Screening crystals of space group I4mm by maximum zone-centre phonon frequency without LO shift

Which of 11 crystals of space group I4mm has a maximum zone-centre phonon frequency without LO shift of 173.2 cm⁻¹, within 20.0 cm⁻¹? To find out, I calculated the maximum zone-centre phonon frequency without LO shift of the candidates one at a time with SevenNet-0 in SevenNet.

The table below lists the mean atomic mass of each candidate, which was known beforehand:

```
candidate       mean atomic mass (u)
InBiSO2                        77.57
LiLa3In4                      110.37
LaMgScO4                       38.88
NiIrRuSi6                      57.83
Sr2CaZr2O7                     42.48
BaFe2AsP                       70.98
TiSnPb2O6                      67.70
ZrTiCrN3                       38.85
Ba3SrZr2Nb2O12                 52.99
KCo2SbAs                       70.73
LaMgInO4                       48.86
```

Earlier results for crystals of space group I4mm show that those with a higher mean atomic mass mostly have a lower maximum zone-centre phonon frequency without LO shift. I used this to guide the choice of candidates.

1. For Sr2CaZr2O7, the first candidate, the result was 738.1 cm⁻¹.
2. The result being too high, the next candidate was LiLa3In4, which has a higher mean atomic mass (110.37 u). It gave 182.8 cm⁻¹.

This result, 182.8 cm⁻¹ for LiLa3In4, is within the tolerance, so the search ended after two runs.